The maximum zone-centre phonon frequency without LO shift of MgW (Cmmm) as a function of biaxial strain in the (010) plane

The question here: at what biaxial strain in the (010) plane does the maximum zone-centre phonon frequency without LO shift of MgW (Cmmm) reach 307 cm⁻¹, within 2 cm⁻¹? We answer it with PBEsol calculations in the unnamed code. In this set of calculations, runs are possible at -3, -2, -1 and 0 % and nowhere in between.

Starting at 0 %, we obtain 291 cm⁻¹. We started at the edge of the range and landed too low. From here the search can only go one way, so we try -1 %. This gives 306 cm⁻¹. This is within the tolerance, and no further runs are needed.